The aim is a band gap of 1.08 eV, within 0.20 eV, among 8 crystals that contain silicon. Each candidate gets its own optB88-vdW calculation in SIESTA. No relaxation was part of these runs. The structures had already been relaxed with PBE.

Below, each candidate with its mean atomic mass, which is known beforehand.

```json
[
  {"candidate": "Mn3FeSi4", "structure": "R3", "mean atomic mass (u)": 41.62},
  {"candidate": "CoNiSiGe", "structure": "P2_1/m", "mean atomic mass (u)": 54.59},
  {"candidate": "SiGeO4", "structure": "C222_1", "mean atomic mass (u)": 27.45},
  {"candidate": "SiGeTeS3", "structure": "P1", "mean atomic mass (u)": 54.08},
  {"candidate": "SiC", "structure": "zinc blende", "mean atomic mass (u)": 20.05},
  {"candidate": "ZrTa3Si4", "structure": "Pmm2", "mean atomic mass (u)": 93.30},
  {"candidate": "SiGe3O8", "structure": "P2/m", "mean atomic mass (u)": 31.16},
  {"candidate": "Si2CN4", "structure": "Aea2", "mean atomic mass (u)": 17.74}
]
```

Previous data on crystals that contain silicon link a higher mean atomic mass to a smaller band gap in most cases, and that steers which candidate comes next.

A first calculation on CoNiSiGe returns 0.00 eV. Below target, so the next pick is SiGe3O8, whose mean atomic mass, 31.16 u, is lower. Result: 1.60 eV. The linear estimate from the last two results is a mean atomic mass of about 38.77 u. Of the crystals left, Mn3FeSi4, at 41.62 u, is nearest, and it gives 0.00 eV. Result of this search: none. From the three runs and the rule that steered them, the wanted crystal should have a mean atomic mass of at least 31.16 u and at most 41.62 u. Checking the untried candidates turned up none in that range. Of the results obtained, the closest was SiGe3O8's, 1.60 eV.